We are looking among 16 crystals of two elements for one with a band gap of 5.191 eV, to within 0.200 eV. Each candidate is calculated separately with r2SCAN+D3(BJ) in VASP. Keep in mind that the geometries were taken from a PBEsol relaxation done beforehand.

The candidates and their known mean atomic mass are listed in the table below.

```json
[
  {"candidate": "MgTe (zinc blende)", "mean atomic mass (u)": 75.95},
  {"candidate": "BiF3 (Fm-3m)", "mean atomic mass (u)": 66.49},
  {"candidate": "Si7C5 (P3m1)", "mean atomic mass (u)": 21.39},
  {"candidate": "Li2Te (antifluorite)", "mean atomic mass (u)": 47.16},
  {"candidate": "GaSb (Cmcm)", "mean atomic mass (u)": 95.74},
  {"candidate": "Au8S (F-43m)", "mean atomic mass (u)": 178.65},
  {"candidate": "GeO2 (P3_121)", "mean atomic mass (u)": 34.88},
  {"candidate": "Li2O (antifluorite)", "mean atomic mass (u)": 9.96},
  {"candidate": "HgS (zinc blende)", "mean atomic mass (u)": 116.33},
  {"candidate": "GeSe2 (I-42d)", "mean atomic mass (u)": 76.86},
  {"candidate": "Si3N4 (P31c)", "mean atomic mass (u)": 20.04},
  {"candidate": "Mg3Ga (I4/mmm)", "mean atomic mass (u)": 35.66},
  {"candidate": "In3Cu (P6_3/mmc)", "mean atomic mass (u)": 102.00},
  {"candidate": "SrMg2 (P6_3/mmc)", "mean atomic mass (u)": 45.41},
  {"candidate": "SnO2 (P2_13)", "mean atomic mass (u)": 50.24},
  {"candidate": "SiO2 (P4_12_12)", "mean atomic mass (u)": 20.03}
]
```

Among crystals of two elements, a higher mean atomic mass mostly goes with a smaller band gap, according to earlier results. This tells us where to look first.

We start with BiF3, which gives 4.845 eV.

Too low. The next candidate is SnO2, with a lower mean atomic mass of 50.24 u, and it gives 2.731 eV.

The result for SnO2 moved away from the target, against the rule of thumb, so the mean atomic mass is not all that counts. We carry on with the search. Since we fell short, we look for a lower mean atomic mass. SiO2, at 20.03 u, gives 6.178 eV.

Drawing a straight line through the last two points, we expect the target near a mean atomic mass of 28.68 u. So we take GeO2 (34.88 u) and get 4.101 eV.

The linear estimate says a mean atomic mass of about 27.09 u. We pick Si7C5, whose mean atomic mass of 21.39 u is the closest available, and obtain 0.000 eV.

This goes against our rule of thumb: Si7C5 took us away from the target. So the mean atomic mass is only a rough guide, and the search goes on. Since we fell short, we look for a lower mean atomic mass. Si3N4, at 20.04 u, gives 5.306 eV.

That meets the target of 5.191 eV within the tolerance, and the search stops here.